# Finding the pressure that sets the lattice parameter a of ZrMoN2 (P-6m2)

For ZrMoN2 (P-6m2), the pressure is adjusted until the lattice parameter a comes to 2.983 Å, within 0.002 Å. The lattice parameter a is calculated with PET-OMat-S in UPET. Runs are available only at 0, 2.5, 5, 7.5 and 10 GPa.

The search starts at 5 GPa. The result is 2.990 Å. The last result was too high. The next setting was chosen on the side indicated by a known effect. That effect is that pressure usually shortens the lattice parameters. With 10 GPa, the value is 2.974 Å. A linear estimate from the last two runs puts the target near 7.2 GPa. The closest setting is 7.5 GPa, which gives 2.982 Å. No further runs are needed. The tolerance is met.

All runs are listed below in the order they were made.

| pressure (GPa) | a (Å) |
|---|---|
| 5 | 2.990 |
| 10 | 2.974 |
| 7.5 | 2.982 |